KTaO3 (cubic perovskite): setting the volume per atom by means of the biaxial strain in the plane normal to [001]

A search was made for the biaxial strain in the plane normal to [001] at which the volume per atom of KTaO3 (cubic perovskite) equals 12.93 Å³ to within 0.03 Å³, using PBEsol as implemented in the unnamed plane-wave code. Only the settings 0, +0.6, +1.2, +2.4 and +3 % can be examined, as the runs are restricted to these values.

At 0 %, the initial run yields 12.66 Å³.

Because stretching a crystal usually gives it more volume, a result that is too low points to the side of the range where +1.2 % lies, and the run at that setting gave 12.91 Å³.

At +1.2 %, with 12.91 Å³, the target of 12.93 Å³ is met after two runs in total.